**Choosing the pressure that gives CsKICl (P4/mmm) a target volume per atom**

Here is a search problem. For CsKICl (P4/mmm), at which pressure does the volume per atom come to 43.66 Å³ within 0.20 Å³? The runs use WC in SIESTA. Only the settings 0, 0.5, 1 and 2 GPa are open to us, so we work with these.

Our first try is at 0 GPa, and it comes out at 45.16 Å³.

The current value is too high, and pressure lowers the volume per atom. Both together point to 0.5 GPa as the next setting. Running it gives 43.62 Å³.

The result falls within the tolerance, so the search is finished after two runs.

To hit 43.66 Å³ exactly, interpolation between the runs suggests a setting of about 0.487 GPa.